## Screening crystals that contain zirconium for a prescribed volume per atom

To identify which of 13 crystals that contain zirconium has a volume per atom of 16.0 Å³ within 0.3 Å³, we compute the volume per atom of individual candidates sequentially with SevenNet-0 in SevenNet. For every candidate, the mean atomic mass is available beforehand and is summarized in the table.

<table>
<tr><th>candidate</th><th>structure</th><th>mean atomic mass (u)</th></tr>
<tr><td>ZrSiGe2O8</td><td>Pmmm</td><td>33</td></tr>
<tr><td>BaSrZrPbO6</td><td>Pmmm</td><td>62</td></tr>
<tr><td>Zr2SN</td><td>P4/mmm</td><td>57</td></tr>
<tr><td>Zr3Si3N8</td><td>R-3m</td><td>34</td></tr>
<tr><td>ZrTiO4</td><td>Pmmm</td><td>34</td></tr>
<tr><td>Zr3Ga2Cu4</td><td>P-62m</td><td>74</td></tr>
<tr><td>ZrHf2SiO8</td><td>R3m</td><td>50</td></tr>
<tr><td>K2La2ZrSn3O12</td><td>I4mm</td><td>50</td></tr>
<tr><td>ZrHfZn2</td><td>P4mm</td><td>100</td></tr>
<tr><td>Zr2HfTiSe8</td><td>P-4m2</td><td>87</td></tr>
<tr><td>ZrHf3N4</td><td>P-6m2</td><td>85</td></tr>
<tr><td>ZrGe2SnO8</td><td>Cmmm</td><td>40</td></tr>
<tr><td>ZrHfTiMoSi8</td><td>P2</td><td>53</td></tr>
</table>

The choice of the next candidate is informed by earlier results for crystals that contain zirconium, in which the volume per atom tends to be larger where the mean atomic mass is higher.

For the first candidate, Zr3Si3N8, the calculation yields 11.1 Å³. The value lies below the target. The next candidate, BaSrZrPbO6, has a higher mean atomic mass of 62 u and gives 15.6 Å³. With the result too low, Zr3Ga2Cu4 is selected for its higher mean atomic mass (74 u). Its calculated value is 16.2 Å³. Accordingly, this is the crystal in question, and the search ends here.